### Solving for the pressure at which CdSiSbN (P3m1) reaches a target lattice parameter c

At which pressure does the lattice parameter c of CdSiSbN (P3m1) come to 6.482 Å, within 0.002 Å? We answer this with r2SCAN calculations in VASP. We can run the calculation at 0, 0.5, 1 and 1.5 GPa, and at no other setting.

At 0 GPa, the first run yields 6.508 Å. The value so far is too high. We know that pressure usually shortens the lattice parameters. The next setting is therefore 0.5 GPa. It gives 6.494 Å. The linear estimate from the last two runs is about 0.93 GPa. We run the nearest setting, 1 GPa. The result is 6.481 Å. This is within the tolerance. The search ends.

The runs are summarized in the following table. They appear in the order in which they were carried out.

| pressure (GPa) | c (Å) |
|---|---|
| 0 | 6.508 |
| 0.5 | 6.494 |
| 1 | 6.481 |